For CoNiRuSi6 (P3m1), the aim is to locate the biaxial strain in the (0001) plane at which the density equals 5.15 g/cm³ within 0.01 g/cm³. The runs below were done with PBEsol in VASP 6.6.1. For this question the available runs cover 0, +1, +2 and +3 % only.

The opening run is made at 0 % and comes out at 5.34 g/cm³. So far the result is too high. It is known that stretching a crystal usually lowers its density, so +1 % is the natural next step, and it gives 5.27 g/cm³.

Taking a straight line through the previous two runs, the target falls at about +2.7 %, and the closest setting that can be used, +3 %, produces 5.16 g/cm³. This result lies within the tolerance, and the search ends.